### Finding the biaxial strain in the (0001) plane at which W2Sn2Te3S5 (P3m1) has a given density

The task is to find the biaxial strain in the (0001) plane at which W2Sn2Te3S5 (P3m1) has a density of 7.09 g/cm³. A deviation of 0.01 g/cm³ is allowed. Each run is a calculation with r2SCAN+D3(BJ), done in VASP 6.6.1. Only the following settings can be computed: -1, -0.5, 0, +0.5 and +1 %.

First, a run at 0 %. This gives 6.98 g/cm³. We have a value that is too low. It is known that stretching a crystal usually lowers its density. This points to -0.5 % as the next setting. That run gives 7.04 g/cm³. A linear estimate from the last two runs gives about -0.92 %. The nearest available setting is -1 %. There we get 7.09 g/cm³. That is within the tolerance, and no further run is needed.